SiGeSn2O8 (P2/m): solving for the biaxial strain in the (001) plane at a wanted volume per atom

The aim is the biaxial strain in the (001) plane at which SiGeSn2O8 (P2/m) has a volume per atom of 10.104 Å³ (tolerance 0.010 Å³). Runs were done with PBEsol in VASP 6.6.1. There are no runs outside -3, -2, -1 and 0 %, so intermediate settings cannot be checked.

The initial calculation at 0 % gives 10.373 Å³. The value so far is too high. Since stretching a crystal usually gives it more volume, the next setting to try is −1 %, which gives 10.290 Å³. The last two runs, joined by a straight line, reach the target at roughly −3.2 %. At −3 %, the nearest possible setting, the result is 10.104 Å³. The target was 10.104 Å³, and this result is within the tolerance, which ends the search.